The task: find, among 10 crystals that contain carbon, a crystal whose density comes within 0.2 g/cm³ of 9.2 g/cm³. MACE computes one candidate after the other with MACE-MPA-0.

For each candidate, the table lists the mean atomic mass, which is known beforehand.

| candidate | structure | mean atomic mass (u) |
|---|---|---|
| HfTiNb2C4 | C2/m | 58 |
| In2Fe9GeC3 | P-3m1 | 56 |
| TaNbSiC | P4/mmm | 78 |
| Hf2CrCN2 | I4/mmm | 75 |
| Si6GeSnC6 | R3m | 31 |
| TaNbSiC | R3m | 78 |
| HfV4CN4 | R3m | 45 |
| Ti4W3MoC4N4 | P3m1 | 59 |
| TiNbCN | R3m | 42 |
| Ge7C | P3m1 | 65 |

Earlier results for crystals that contain carbon show that those with a higher mean atomic mass mostly have a higher density as well. This trend guides the choice of candidates.

The search starts with In2Fe9GeC3. Its density is 8.2 g/cm³. Since the value lies below the target, we choose Ge7C for its higher mean atomic mass, 65 u. Its result is 5.2 g/cm³. Against expectation, Ge7C takes the result further from the target. The mean atomic mass clearly does not settle everything, and the search goes on. Since the value lies below the target, we choose TaNbSiC (P4/mmm) for its higher mean atomic mass, 78 u. Its result is 9.4 g/cm³. This crystal fits the target, and the search finishes after three runs.